Among 8 crystals of space group Pc, I looked for one with a band gap of 2.85 eV, within 0.10 eV. I calculated the band gap with LDA in CP2K 2026.2, one candidate at a time. The geometries were relaxed with PBEsol in a separate step before I ran these calculations. The table below gives the known mean atomic mass of every candidate.

| candidate | mean atomic mass (u) |
|---|---|
| ZrVSe4 | 76 |
| VMo3C2 | 60 |
| Al3InO6 | 29 |
| Ga3InO6 | 42 |
| ZrTiO4 | 34 |
| Mg2SiSnN4 | 31 |
| Sc3InO6 | 35 |
| Mg2SiGeN4 | 26 |

Earlier results show that, among crystals of space group Pc, a higher mean atomic mass mostly goes with a smaller band gap. This guided which candidate I tried next.

I started with ZrVSe4, whose band gap came out as 0.00 eV. Since the result was too low, the next candidate needed a lower mean atomic mass. I chose Ga3InO6, with 42 u, and got 1.77 eV. Too low. I picked Al3InO6 next, with a lower mean atomic mass of 29 u, and obtained 3.41 eV. The last two results place the target at a mean atomic mass of about 33 u on a straight line. Nearest among the remaining crystals is ZrTiO4 (34 u), which gave 2.81 eV. The value is close enough to 2.85 eV, so this crystal is the one I wanted, found after four runs.